### A target elastic constant C13 among crystals of space group P-62m that contain phosphorus

The aim is to find, among 11 crystals of space group P-62m that contain phosphorus, one with an elastic constant C13 of 101.92 GPa to within 4.00 GPa. Each candidate was calculated in turn with PET-OMat-S in UPET 0.3.1. For each candidate, the formation energy from earlier calculations is as follows:

| candidate | formation energy (eV/atom) |
|---|---|
| Ba2NaLiP2 | -0.82 |
| Mn3Co3AsP2 | -0.49 |
| Mn3Ni3AsP2 | -0.44 |
| TaP | -0.30 |
| CaLiP | -1.05 |
| Ti3P2S3 | -0.88 |
| Hf3P2S3 | -1.13 |
| MnFeP | -0.60 |
| CrFeNi2P2 | -0.49 |
| MgCuP | -0.43 |
| LiRuP | -0.62 |

For crystals of space group P-62m that contain phosphorus, earlier results show that a higher formation energy mostly goes with a higher elastic constant C13. The choice of candidate follows this. The search starts with MnFeP, giving 137.39 GPa. The value is too high, so the next candidate, Ba2NaLiP2, has a lower formation energy (-0.82 eV/atom). It yields 21.89 GPa. A linear estimate from the last two points suggests a formation energy near -0.67 eV/atom. The closest remaining candidate is LiRuP, at -0.62 eV/atom, giving 104.56 GPa. This is the crystal sought, so the search ends here.